**NbI2O (C2): finding the strain along [001] under uniaxial stress that gives the wanted maximum zone-centre phonon frequency without LO shift**

Using PBE+D3(BJ) in the unnamed plane-wave code, I searched for the strain along [001] under uniaxial stress at which NbI2O (C2) has a maximum zone-centre phonon frequency without LO shift of 423.41 cm⁻¹, within 1.00 cm⁻¹. Settings other than -3, -2, -1 and 0 % could not be run, so only those values are covered.

A first run at 0 % yields 415.78 cm⁻¹. With the first run at the end of the range already too low, the search could only move one way. Running -2 % gave 429.18 cm⁻¹.

Based on a straight line through the previous two runs, about -1.1 % should do it. Running at -1 %, the nearest option, gives 422.72 cm⁻¹. That matches 423.41 cm⁻¹ within tolerance, so the search is done.